### Formation energy among crystals of space group P2/m

Exercise: which of 14 crystals of space group P2/m has a formation energy of -0.540 eV/atom, within 0.100 eV/atom? The formation energy is calculated one candidate at a time with PBE in SIESTA.

For each candidate, the mean nearest-neighbour distance from earlier calculations is:

| candidate | mean nearest-neighbour distance (Å) |
|---|---|
| Li2HfNiS4 | 2.426 |
| NiCu2Ag | 2.637 |
| TiTa2VO8 | 1.985 |
| Hf2TiTaN4 | 2.212 |
| FeCoNiPt | 2.583 |
| Sr4ZrHf2SnO12 | 2.183 |
| AgAu2Pt | 2.861 |
| Mg4SiSnO8 | 1.978 |
| NaCrTeS4 | 2.537 |
| LuScF6 | 2.158 |
| TaW3O8 | 1.997 |
| Rb2Cd8As3P3 | 2.768 |
| Zr2HfN3 | 2.277 |
| CaLuAl4Ge4 | 2.639 |

Among crystals of space group P2/m, a larger mean nearest-neighbour distance mostly goes with a higher formation energy, according to earlier results. The search uses this rule.

Start with AgAu2Pt. The result is -0.002 eV/atom. The result exceeds the target. We therefore choose CaLuAl4Ge4, whose mean nearest-neighbour distance is smaller (2.639 Å), and obtain -0.383 eV/atom. A linear estimate based on the last two runs points to a mean nearest-neighbour distance of about 2.548 Å. NaCrTeS4, at 2.537 Å, is the nearest remaining choice and gives -0.571 eV/atom. This is the required crystal. The search took three runs.